## Selection from crystals that contain aluminium by maximum zone-centre phonon frequency without LO shift

Which of 11 crystals that contain aluminium has a maximum zone-centre phonon frequency without LO shift of 256 cm⁻¹, within 20 cm⁻¹, is examined here with SevenNet-l3i5 in SevenNet 0.13.0, the maximum zone-centre phonon frequency without LO shift being calculated for one candidate at a time. For all candidates the mean atomic mass is available beforehand, as given below.

```
candidate     structure  mean atomic mass (u)
Ti2Al5Co2Rh5       P4mm                 61.65
AlPd7            I4/mmm                 96.49
Sc2AlBiO6         P-6m2                 42.19
TaAlN2            P-3m1                 58.99
Al4Co3Ni2Ru3       P2/m                 58.78
Al5Ni            I4/mcm                 32.27
AlCuRh2          P4/mmm                 74.09
Mn6AlIn            Pm-3                 58.93
TiAl4C4           P-3m1                 22.65
AlCuGeAs2          Pmmm                 62.60
AlNiCu2         Heusler                 53.19
```

For crystals that contain aluminium, it is known from earlier results that the maximum zone-centre phonon frequency without LO shift is mostly lower where the mean atomic mass is higher. This relation served as a guide in the search.

The first crystal examined is Ti2Al5Co2Rh5, and its maximum zone-centre phonon frequency without LO shift is 377 cm⁻¹. The value is too high, and AlCuRh2, having a higher mean atomic mass of 74.09 u, is therefore examined. It gives 274 cm⁻¹. This crystal meets the target within the tolerance and is thus the one being looked for.